This search varies the share of In replaced by Sc for GaIn3O6 (R3). The target volume per atom is 11.457 Å³, within 0.040 Å³. Each run is a calculation with MACE-MPA-0 in MACE 0.3.16. The choice of setting is limited to 0, 33.3, 66.7 and 100 %.

The search starts at 66.7 %. The result is 11.811 Å³. Above the target. One point gives no direction. Second run at 0 %: 12.337 Å³. The direction was wrong. The next run is at 100 %. Result: 11.485 Å³. This lies within the tolerance. The search is complete after three runs.

The runs are collected in the table below. The order is that of execution.

<table>
<tr><th>share replaced (%)</th><th>volume per atom (Å³)</th></tr>
<tr><td>66.7</td><td>11.811</td></tr>
<tr><td>0</td><td>12.337</td></tr>
<tr><td>100</td><td>11.485</td></tr>
</table>